The aim of this search is to find the biaxial strain in the (001) plane at which the mean nearest-neighbour distance of Al2GeSe (I-42d) reaches 2.4565 Å, within 0.0010 Å. The question is answered with LDA calculations in GPAW 26.7.0. Only the settings 0, +1, +2 and +3 % are available for the runs.

As a starting point, a run at 0 % yields 2.4423 Å. So far the value is too low. Since stretching a crystal usually moves its atoms apart, the next setting should lie on the side that corrects this, and +1 % was chosen. It gave 2.4496 Å. A straight line through the last two results reaches the target at about +1.9 %. The nearest available setting is +2 %, which gives 2.4570 Å. This is close enough to the target to end the search, which took three runs in total.